Which of the crystals of space group P-4m2 has the wanted mean nearest-neighbour distance

To find which of 9 crystals of space group P-4m2 had a mean nearest-neighbour distance of 2.15 Å (tolerance 0.03 Å), I calculated the mean nearest-neighbour distance candidate by candidate using UPET with PET-OMat-S.

The table below gives the known mean atomic mass of each candidate.

```
candidate	mean atomic mass (u)
Pb2TeSe	155
Fe2Co3Pt3	109
TiV3Mo8	81
VSi5C6	22
SrPdPt	130
HgCdSe2	118
KVCuN2	36
V3C2F	33
ZnCdTe2	108
```

Earlier results for crystals of space group P-4m2 showed that those with a higher mean atomic mass mostly had a larger mean nearest-neighbour distance, so I used that to guide the choice. I started with ZnCdTe2, which gave 2.74 Å. Too high, so I moved to a lower mean atomic mass and tried KVCuN2, whose mean atomic mass is 36 u. The result was 2.16 Å. The result was within the tolerance, so the search among the crystals ended here after two runs.